Which of 16 films with (010) faces has an ionisation energy of 4.732 eV, within 0.100 eV? The ionisation energy is calculated with PBE in GPAW, one candidate at a time. Earlier calculations give the band gap of each candidate:

| candidate | crystal structure | film | band gap (eV) |
|---|---|---|---|
| Pb5SeS4(010) | C2/m | 6.4 Å | 0.1 |
| CaMgF4(010) | Cmmm | 7.1 Å | 6.0 |
| Ba2LaNbO6(010) | C2/m | 12.3 Å | 2.5 |
| Zn4Te2SeS(010) | Cm | 8.3 Å | 1.9 |
| BaAl2Si2(010) | Pnma | 8.5 Å | 0.4 |
| Ti2N2O(010) | Cmc2_1 | 9.1 Å | 2.0 |
| TlAgTe(010) | Pnma | 4.9 Å | 0.5 |
| CaV2O6(010) | C2/m | 3.7 Å | 2.6 |
| Cu2ICl(010) | Pmc2_1 | 21.0 Å | 0.8 |
| HfTiS4(010) | Pc | 6.2 Å | 1.3 |
| ZnCd2SeS2(010) | Imm2 | 4.1 Å | 1.8 |
| ZrHfO4(010) | Pc | 15.2 Å | 3.4 |
| Y2Sc3AlN6(010) | C2/m | 9.7 Å | 0.8 |
| Al2AsP(010) | Cm | 7.9 Å | 1.3 |
| GaAlSb2(010) | Cm | 4.4 Å | 1.2 |
| Mg3Zn3Se5S(010) | Cm | 6.2 Å | 2.4 |

The choice is guided by earlier results for films with (010) faces: where the band gap is larger, the ionisation energy is mostly higher as well.

1. The first candidate is BaAl2Si2(010), with an ionisation energy of 3.671 eV.
2. The value is too low, so Al2AsP(010) is tried next for its larger band gap of 1.3 eV. It gives 5.557 eV.
3. This is above the target. A candidate with a smaller band gap should help, and TlAgTe(010) has one, at 0.5 eV. Its result is 3.712 eV.
4. Too low. Moving to a larger band gap, the next candidate is GaAlSb2(010) (1.2 eV), which yields 4.993 eV.
5. The value is too high, so Cu2ICl(010) is tried next for its smaller band gap of 0.8 eV. It gives 4.764 eV.

This is the crystal that was looked for, and the search ends.